**A computational search of films that contain sodium for a specified ionisation energy**

The ionisation energy is to be calculated, candidate by candidate, for 8 films that contain sodium until one matches 4.18 eV within 0.10 eV. All runs use PBE in Quantum ESPRESSO. Below, each candidate is given with its band gap from prior calculations.

| candidate | crystal structure | film | band gap (eV) |
|---|---|---|---|
| Na3BrCl2(11-20) | P-6m2 | 4.0 Å | 4.8 |
| NaBiSeS(100) | Pmn2_1 | 8.4 Å | 0.6 |
| Na3Li3Sb2(11-20) | P3m1 | 10.1 Å | 0.7 |
| Na5Br4Cl(100) | I4/mmm | 6.3 Å | 3.3 |
| NaNbO3(10-11) | – | 9 Å, O at the surface | 3.8 |
| NaBiF4(11-20) | R-3m | 8.2 Å | 4.3 |
| NaBiTe2(11-20) | R-3m | 4.5 Å | 1.5 |
| NaSb(001) | P2_1/c | 11.2 Å | 0.8 |

Among films that contain sodium, previous calculations indicate that those with a larger band gap tend to have a higher ionisation energy. The search uses this trend. For NaBiF4(11-20), the first candidate, the ionisation energy comes out as 6.65 eV. Too high: the next candidate needs a smaller band gap. NaBiTe2(11-20), at 1.5 eV, yields 4.83 eV. This is too high, so a crystal with a smaller band gap follows: NaSb(001), with 0.8 eV. It gives 3.50 eV. No remaining candidate has a band gap in the expected range of 0.8 eV to 1.5 eV, a range that follows from the results and the search rule together. The search therefore stops after three runs. The closest result is 4.83 eV, for NaBiTe2(11-20).